Here the task is to find the biaxial strain in the (0001) plane that brings the minimum direct gap of SiGe5 (P-3m1) to 1.065 eV, with a tolerance of 0.020 eV. The runs are done with r2SCANh in VASP. Before these calculations, the structures had been relaxed with another method, namely r2SCAN. The runs I have available cover -3, -2, -1 and 0 % and nothing in between.

My first calculation is at 0 %. It gives 0.707 eV. My first run used a setting at one end of the range, and the value came out too low. That leaves settings on one side only, so I try -1 % next, which gives 0.865 eV. A linear estimate based on the last two runs points to about -2.3 %. At -2 %, the nearest available setting, the result is 0.997 eV. The value moved towards the target without reaching it, so I go further, to -3 %. It gives 1.057 eV. This is near enough to 1.065 eV, and the search is finished.